The question is at which biaxial strain in the (010) plane the strain normal to the plane of Ti3CN2 (Immm) reaches -0.449 %, within 0.090 %. It is answered by calculations with PBEsol in VASP 6.6.1. At settings other than -2.4, -1.2, +1.2 and +2.4 %, no runs could be done.

The calculation at +2.4 % serves as a starting point and gives -0.885 %. The current result is too low, and a crystal that is stretched in a plane usually gets thinner across it. This fixes the side on which the next setting is chosen. At +1.2 % the calculation gives -0.442 %. The deviation from the target is now within the tolerance, and the search is concluded. Between the runs, exactly -0.449 % is reached at an interpolated setting of about +1.22 %.